The task is to pick out, from 9 crystals of space group C2/m, a crystal whose minimum direct gap is 2.8 eV within 0.1 eV. Each candidate is calculated in turn with LDA, using CP2K. The relaxation of the structures was done separately, with PBE, before these calculations. The mean atomic mass of each candidate is already known and is listed below.

| candidate | mean atomic mass (u) |
|---|---|
| Na2AgBi3S6 | 81.10 |
| Si2Ge | 42.93 |
| Sc4GaN5 | 31.96 |
| Sc4AlInN6 | 33.81 |
| Sc2GaN3 | 33.61 |
| TiO2 | 26.62 |
| Ga2O3 | 37.49 |
| Sc5InN6 | 35.30 |
| Sc2Si2O7 | 23.46 |

The choice was guided by earlier results for crystals of space group C2/m, where those with a higher mean atomic mass mostly had a smaller minimum direct gap. The first candidate was Si2Ge, with a minimum direct gap of 0.4 eV. Since the result is below the target, I moved to a lower mean atomic mass and took Sc2Si2O7 (23.46 u), which gave 4.4 eV. The linear estimate from the last two results is a mean atomic mass of about 31.25 u. The remaining candidate nearest to that is Sc4GaN5, at 31.96 u, and it gave 1.2 eV. A straight line through the last two results puts the target at a mean atomic mass of about 27.71 u. Of the candidates left, TiO2 comes nearest, at 26.62 u, and it gave 2.8 eV. That matches the target of 2.8 eV within the tolerance, so this is the crystal I was looking for. It took four runs to find it.